Which of 14 indium-doped crystals that contain phosphorus has a substitution energy of 1.31 eV, within 0.05 eV? We compute the substitution energy one candidate at a time with PET-OMat-S in UPET. Earlier calculations give the change in volume per atom of each candidate:

```
candidate   crystal structure                                                              defect  change in volume (%)
AlGa2P3                  P3m1                                          In-doped, cell of 48 atoms                   1.0
CdGeP2                    R3m                                          In-doped, cell of 28 atoms                   0.9
GaAlP2                    R3m                                          In-doped, cell of 28 atoms                   1.7
Cd2Sn2AsP3                 C2                                          In-doped, cell of 32 atoms                   0.5
BeCdSn2P4                 I-4                                          In-doped, cell of 32 atoms                   0.0
Cd2Sn2Sb3P                 C2                                          In-doped, cell of 32 atoms                  −0.3
Al5As4P                   R3m                                          In-doped, cell of 30 atoms                   1.5
MgSiP2                  I-42d                                          In-doped, cell of 40 atoms                   0.3
NiSi3P4                 I-42m                                          In-doped, cell of 32 atoms                   2.4
Ga5As4P                    Cm                                          In-doped, cell of 30 atoms                   1.5
MgCdSn2P4                 I-4                                          In-doped, cell of 32 atoms                   0.3
Al2AsP                   P3m1                                          In-doped, cell of 36 atoms                   1.2
GaBP2                     R3m                                          In-doped, cell of 28 atoms                   2.0
KZnP                 P6_3/mmc  In-doped, −1% biaxial strain in the (0001) plane, cell of 24 atoms                   1.6
```

Following earlier results for indium-doped crystals that contain phosphorus, in which a larger change in volume per atom mostly came with a higher substitution energy, the choice is made accordingly.

1. The first candidate is In-doped Al2AsP, with a substitution energy of 0.80 eV.
2. Too low. Next is In-doped GaBP2, with the larger change in volume per atom of 2.0 %, giving 1.32 eV.

This lies close enough to the target of 1.31 eV, which makes this crystal the answer.